**Which biaxial strain in the (001) plane gives GaInSnO5 (P2/m) the wanted band gap**

Search over the biaxial strain in the (001) plane for GaInSnO5 (P2/m), target band gap 1.35 eV, tolerance 0.02 eV. Method PBE, program Quantum ESPRESSO. Only the following settings are open for runs: -4.5, -3, -1.5 and 0 %.

Run 1, at −4.5 %, gives 1.57 eV. The starting setting was the end of the available range, and its value was too high. The search can move in one direction only. Next: −3 %, giving 1.49 eV. A linear estimate gives about −0.4 %. Run at 0 %, nearest possible: 1.27 eV. From a linear estimate through the last two points, the target lies at about −1.1 %. The nearest setting available is −1.5 %, which gives 1.39 eV. −1.5 % and 0 % are adjacent settings. The target 1.35 eV lies between their results, but neither is within tolerance. Closest: −1.5 %, with 1.39 eV. Linear interpolation between the two reaches the target at about −1.0 %.